Target: a maximum zone-centre phonon frequency without LO shift of 558.3 cm⁻¹ within 1.0 cm⁻¹ for MgIr2O4 (spinel). Variable: biaxial strain in the (001) plane. Calculations: PBEsol, VASP. Only the settings 0, +1, +2 and +3 % are available for calculation.

First result, at 0 %, is 569.8 cm⁻¹. Since the first run already sat at an end of the range and came out too high, every remaining candidate lies on one side of it. Next: +2 %. Result: 558.1 cm⁻¹. That meets the target of 558.3 cm⁻¹ within the tolerance, so no further run is needed.